Exercise: a search through crystals that contain carbon for a chosen mean nearest-neighbour distance

In this exercise, we search 14 crystals that contain carbon for one with a mean nearest-neighbour distance of 2.25 Å, to within 0.01 Å. Each candidate is calculated separately with r2SCAN+rVV10 in VASP 6.6.1.

The following table gives the known mean atomic mass for each candidate.

```
candidate          mean atomic mass (u)
HfSnPbC (R3m)                     129.1
Ti3C2 (R-3m)                       33.5
GeSn3C4 (Pmm2)                     59.6
ZrC (zinc blende)                  51.6
SiSnC2 (P-4m2)                     42.7
Ge2PbC (P3m1)                      91.1
ZrC (rock salt)                    51.6
HfSi4Ge2C3 (R3m)                   47.2
Si2GeC (P-4m2)                     35.2
Si7GeC6 (R3m)                      24.4
Hf3C2 (R-3m)                      111.9
Sn3C (P3m1)                        92.0
NbGaC2 (R3m)                       46.7
ZrTaCN (R3m)                       74.5
```

Among crystals that contain carbon, earlier results show the mean nearest-neighbour distance mostly rising with the mean atomic mass: a higher mean atomic mass usually means a larger mean nearest-neighbour distance. This guides the search.

The first candidate is GeSn3C4, and its mean nearest-neighbour distance comes out as 2.01 Å.

The value is too low, so we choose Hf3C2, which has a higher mean atomic mass of 111.9 u. The calculation gives 2.26 Å.

This is within the tolerance, so this crystal is the one we were looking for.